Using PBE in VASP, we work through 14 crystals that contain carbon, one at a time, in search of a density of 4.84 g/cm³ within 0.30 g/cm³. The table below lists the known mean atomic mass of every candidate.

```
candidate          mean atomic mass (u)
TaNb3C4 (R-3m)                    63.46
Si3Ge2C5 (P3m1)                   28.96
CaH2CClO3 (C2/m)                  17.19
Si2Ge3Pb2C (Amm2)                 87.56
Nb3CN2 (Pmmm)                     53.12
Li2CN2 (I4/mmm)                   10.78
HfNbAlC (P-6m2)                   77.60
SiCO4 (P4/nbm)                    17.35
Si5Ge2C3 (P3m1)                   32.17
ZrHfAsC (P4/mmm)                  89.16
YB2C2 (P4/mbm)                    26.91
Si3Sn2C5 (Cm)                     38.17
Si5GeSnC5 (P3m1)                  32.65
Ti3WCN3 (P3m1)                    47.68
```

For crystals that contain carbon, earlier results link a higher mean atomic mass to a mostly higher density, and the search relies on this link.

1. The search starts at CaH2CClO3, whose density is 2.31 g/cm³.
2. The result is too low. A higher mean atomic mass points to Ti3WCN3, with 47.68 u, and the calculation gives 7.76 g/cm³.
3. The last two results, joined by a straight line, point to a mean atomic mass of about 31.34 u. Among the candidates left, Si5Ge2C3 with 32.17 u is nearest, and its result is 3.86 g/cm³.
4. A straight line through the last two results puts the target at a mean atomic mass of about 36.07 u. Of the remaining candidates, Si3Sn2C5 comes closest, with 38.17 u, and gives 5.03 g/cm³.

With this value within the tolerance, the search has found its crystal after four runs.